A search was made among 9 crystals that contain antimony for a density of 3.63 g/cm³, within 0.10 g/cm³, with each candidate calculated in turn using PBEsol in the unnamed code. The mean atomic mass of each candidate was already known and is listed in the following table.

```
candidate,structure,mean atomic mass (u)
CdGeSbP,R3m,84.4
Al5In2Sb2As5,R3m,70.2
SnSb,I4mm,120.2
Al6Sb3AsP2,P31m,55.3
NbSb2O6,Pbca,48.0
AlIn3Sb3P,R3m,96.0
Mo2SbP,P-6m2,86.2
Ge2BiSbTe5,Cm,123.8
InSb,Pmna,118.3
```

In earlier results for crystals that contain antimony, crystals whose mean atomic mass was higher mostly also had a higher density. Candidates were chosen with this in mind. For Mo2SbP, the first candidate, the calculated density was 8.69 g/cm³. As the value exceeded the target, the next candidate was Al6Sb3AsP2, whose mean atomic mass was lower at 55.3 u. The result was 3.68 g/cm³. With this result the search was complete, as the crystal met the target.